Searching crystals of space group P6_3/mmc for a given volume per atom

The task is to find, among 12 crystals of space group P6_3/mmc, a crystal whose volume per atom is 34.1 Å³ within 2.0 Å³. I run PBEsol in VASP for one candidate after another. For each candidate I already have the mean atomic mass, shown in the table below.

| candidate | mean atomic mass (u) |
|---|---|
| SnSe | 99 |
| LiAlAu | 77 |
| KF | 29 |
| KI | 83 |
| BaTe | 132 |
| NaF | 21 |
| WSe2 | 114 |
| RbBr | 83 |
| Ga2AsP | 61 |
| LiF | 13 |
| NaH | 12 |
| GaAs | 72 |

Among crystals of space group P6_3/mmc, earlier results show that a higher mean atomic mass mostly comes with a larger volume per atom. So I use the mean atomic mass to decide which candidate to try.

My first calculation is for GaAs, which gives 22.3 Å³.

Too low. The next candidate should have a higher mean atomic mass, so I pick SnSe (99 u), which gives 32.8 Å³.

This is the crystal I was after, which ends the search.